Which biaxial strain in the (001) plane gives BiSbTe3 (Pmc2_1) a volume per atom of 32.3 Å³, within 0.1 Å³? Runs with PBE+D3(BJ) in VASP settle it. The available settings are -0.8, 0, +0.8 and +1.6 %, and no others can be run.

First run: 0 %, result 32.5 Å³.

-0.8 % comes next, because stretching a crystal usually gives it more volume and the value so far is too high. It gives 32.3 Å³. That result is close enough to 32.3 Å³. The search stops after two runs.